At which pressure does the mean nearest-neighbour distance of AlGaIn2S6 (P-6m2) reach 2.4543 Å, within 0.0008 Å? Calculations with PBE in VASP 6.6.1 answer this. The available settings are limited to 0, 0.5, 1 and 1.5 GPa.

At 0 GPa, the first result is 2.4606 Å. So far the value was too high. The next setting, 0.5 GPa, lies on the side indicated by the fact that pressure usually brings the atoms closer together. Its result was 2.4548 Å. This is within the tolerance. The search ends after two runs.